## Locating the pressure that yields a desired lattice parameter c for ZnCdTe2 (P3m1)

Using GPAW with PBEsol, we search for the pressure that brings the lattice parameter c of ZnCdTe2 (P3m1) to 7.11 Å within 0.01 Å. Only the settings 0, 1.5, 3 and 6 GPa are admissible for the calculations.

A first calculation at 0 GPa returns 7.30 Å. The value obtained so far is too high. It is known that pressure usually shortens the lattice parameters, so the search moves to 3 GPa and obtains 7.19 Å.

Drawing a straight line through the last two results points to about 5.2 GPa. The run at 6 GPa, closest to this, gives 7.10 Å. This lies within the tolerance, and the search ends after three runs.